## Finding a chosen formation energy in one of the crystals that contain hafnium

Which of 13 crystals that contain hafnium has a formation energy of -0.78 eV/atom, within 0.10 eV/atom? The formation energy is calculated for one candidate at a time, with r2SCAN in the unnamed code. Earlier calculations give the mean nearest-neighbour distance for every candidate. These values are listed here.

```
candidate   structure  mean nearest-neighbour distance (Å)
Zr2HfO6         P-3m1                               2.1938
HfWO5          Pmn2_1                               1.8833
Sr3HfTi2O9     P4/mmm                               2.1254
HfNbSi           Ima2                               2.6622
Hf2CuPt        P4/mmm                               2.8177
ZrHf2AlN       Cmc2_1                               2.3670
ZrHfSi4           P-1                               2.5571
ZrHfRuN3         P3m1                               2.2018
Hf5NbC3          P31m                               2.2445
HfTiAl4         F-43m                               2.7441
ZrHf5CN5           Cm                               2.2520
Hf2Nb5N7         C2/m                               2.1836
Hf3SnO8         P-43m                               2.0574
```

Guide for this search: among crystals that contain hafnium, those with a larger mean nearest-neighbour distance mostly have a higher formation energy. This comes from earlier results.

The first candidate is HfTiAl4. Its formation energy comes out as -0.45 eV/atom. The result is above the target. HfNbSi has a smaller mean nearest-neighbour distance (2.6622 Å) and is tried next. It gives -0.72 eV/atom. This is the crystal the search was for. The search ends.